## Identifying a crystal with a specified minimum direct gap among crystals that contain oxygen

The aim is to find which of 12 crystals that contain oxygen has a minimum direct gap of 2.3 eV, within 0.2 eV. The minimum direct gap is calculated for one candidate at a time with r2SCAN+D3(BJ) in GPAW.

For all candidates the mean atomic mass is known in advance. The values are:

| candidate | mean atomic mass (u) |
|---|---|
| Bi2Te2O (P4/nmm) | 137.83 |
| CaO (rock salt) | 28.04 |
| SiO2 (P6_322) | 20.03 |
| TeSeO6 (C2) | 37.82 |
| MgSnO2 (P4/nmm) | 43.75 |
| Rb2O (antifluorite) | 62.31 |
| SnO2 (P6_3mc) | 50.24 |
| ZnSnO2 (P4/nmm) | 54.02 |
| HgO (P3_221) | 108.29 |
| GeSnO3 (C2/m) | 47.87 |
| BiIO (P4/nmm) | 117.29 |
| ScHO2 (Cmc2_1) | 19.49 |

Among crystals that contain oxygen, a higher mean atomic mass has mostly gone together with a smaller minimum direct gap in earlier results, and the choice was made accordingly.

The search begins with SiO2, which gives 6.3 eV.

Since the value is too high, the next candidate should have a higher mean atomic mass. BiIO (117.29 u) is chosen and gives 2.2 eV.

With this result the search is complete: this crystal is the one required.